## Search over strain along [11-20] under uniaxial stress for a chosen band gap in GaSe (R3m)

The band gap of GaSe (R3m) is to be brought to 0.606 eV, within 0.007 eV, by adjusting the strain along [11-20] under uniaxial stress. Each setting is calculated with rev-vdW-DF2 using VASP 6.6.1. Calculations are available only at the following settings: 0, +0.5, +1 and +1.5 %.

The first setting tried is 0 %, and the value there is 0.653 eV. With the first value too high at an end of the available range, all remaining settings lie on one side of it. Next comes +0.5 %, at which the result is 0.608 eV. That is close enough to 0.606 eV, and no further runs are made. In total two runs were needed.